Selecting from crystals of four elements by Debye temperature

Goal: among 11 crystals of four elements, find one with a Debye temperature of 591 K within 10 K. Each candidate is calculated in turn with PET-OMat-S using UPET 0.3.1.

Earlier calculations give the volume per atom of each candidate:

| candidate | structure | volume per atom (Å³) |
|---|---|---|
| Zr4Al2CN | P-3m1 | 16.984 |
| Nb2VCN2 | I4/mmm | 10.646 |
| ZnCu2GeSe4 | I-4 | 22.544 |
| Ga2In3As4P | R3m | 26.711 |
| TiNb4CN4 | R3m | 10.878 |
| MnFeCoNi9 | P4mm | 11.044 |
| NiPtRh2Pb8 | P422 | 23.165 |
| Co3NiSi3Ge | R3 | 11.367 |
| Zr4Co4BiSb3 | P-43m | 19.177 |
| TiFe2BiO6 | R3 | 12.154 |
| La2AlFeO6 | Fm-3m | 11.220 |

Among crystals of four elements, earlier results show that a larger volume per atom mostly goes with a lower Debye temperature, and the choice follows this.

For MnFeCoNi9, the first candidate, the Debye temperature is 484 K. Too low. Turning to a smaller volume per atom, the next candidate is Nb2VCN2 (10.646 Å³), which gives 641 K. Too high. Turning to a larger volume per atom, the next candidate is TiNb4CN4 (10.878 Å³), which gives 593 K. That matches the target of 591 K, so this is the crystal the search was looking for. Total: three runs.